We look for a mean nearest-neighbour distance of 2.5362 Å, within 0.0100 Å, among 14 crystals of space group P3m1 that contain sulfur, calculating one candidate at a time with Stillinger-Weber in LAMMPS 22 Jul 2025. The mean atomic mass of every candidate is already known:

| candidate | mean atomic mass (u) |
|---|---|
| ZnCd2SeS2 | 72.2 |
| Cd3HgTe2SeS | 113.0 |
| Cd3Te2S | 104.1 |
| Zn2HgS3 | 71.3 |
| Cd4Hg2SeS5 | 90.8 |
| Zn2Cd2TeS3 | 72.4 |
| ZnHgSeS | 94.3 |
| Hg6SeS5 | 120.2 |
| Cd3HgTe3S | 119.1 |
| CdHg3Se2S2 | 117.0 |
| Zn8TeSe3S4 | 63.5 |
| Zn7HgTe2S6 | 69.1 |
| Hg8Te2Se3S3 | 137.1 |
| Zn5HgSe2S4 | 67.8 |

Earlier results for crystals of space group P3m1 that contain sulfur show that those with a higher mean atomic mass mostly have a larger mean nearest-neighbour distance. We use this to guide the choice.

Candidate one is Zn2Cd2TeS3, and its mean nearest-neighbour distance is 2.4638 Å. Too low. We pick a crystal with a higher mean atomic mass, Cd4Hg2SeS5 (90.8 u), and get 2.5348 Å. This is the crystal we were looking for.